A crystal with a formation energy of -1.6043 eV/atom within 0.0800 eV/atom is sought among 10 crystals that contain zinc. The calculations, performed one candidate at a time, employ SevenNet-l3i5 in SevenNet.

The mean atomic mass of each candidate, already known, is listed below.

| candidate | mean atomic mass (u) |
|---|---|
| ZnSiO3 (Pmn2_1) | 28.29 |
| ZnAg2SiS4 (Pmn2_1) | 54.68 |
| MgZn7Te8 (Pm) | 93.92 |
| ZnHgPb6Te8 (P2/m) | 158.12 |
| MgZnSe2 (P6_3mc) | 61.91 |
| ScZn (CsCl type) | 55.17 |
| ZnCu2GeTe4 (Ama2) | 96.94 |
| HfZnO3 (R3c) | 58.37 |
| SrZnPt (Ima2) | 116.03 |
| Mg2ZnO3 (P-3m1) | 27.00 |

Within crystals that contain zinc, a higher mean atomic mass has mostly been found together with a higher formation energy in previous results, and this observation informs which candidate is examined next.

1. The initial candidate, Mg2ZnO3, returns a formation energy of -2.2354 eV/atom.
2. The result being too low, the search proceeds to ScZn, whose mean atomic mass of 55.17 u is higher. It returns -0.3893 eV/atom.
3. A linear estimate places the target at a mean atomic mass of about 36.63 u. Among the candidates still available, ZnSiO3 (28.29 u) lies nearest and returns -2.0806 eV/atom.
4. This result is too low, so a crystal with a higher mean atomic mass is chosen next: ZnAg2SiS4, with a mean atomic mass of 54.68 u. It gives -0.4932 eV/atom.

The search thus closes without a result. Within the framework of the guiding rule, the results indicate that the wanted crystal should have a mean atomic mass from 28.29 u to 54.68 u, a range that contains none of the untried candidates. The closest result, obtained for ZnSiO3, was -2.0806 eV/atom.